The aim of this search is to find the biaxial strain in the (001) plane at which the band gap of SiC (zinc blende) reaches 1.82 eV, within 0.03 eV. Each setting is checked by a calculation with G0W0@PBEsol in VASP 6.6.1. The structures used here were relaxed beforehand with PBE, a separate method from the one used for the properties. Calculations are limited to a fixed set of settings, namely 0, +1, +2 and +3 %.

Starting at 0 %, the workflow obtains 2.24 eV. With the starting setting at the edge of what is available and its result above the target, the search can only proceed in one direction. It moves to +1 %, where the calculation returns 2.07 eV. The direction of the last step was right but its size was too small, so +2 % is tried next and gives 1.91 eV. Drawing a straight line through the two most recent results puts the target near +2.6 %, so the next run uses the closest available setting, +3 %, and obtains 1.75 eV. Between +2 % and +3 %, two neighbouring settings, the result crosses the target of 1.82 eV, although neither run lands within the tolerance. The workflow reports +3 % as the closest, with 1.75 eV, and notes that interpolating linearly between the two results gives about +2.6 %.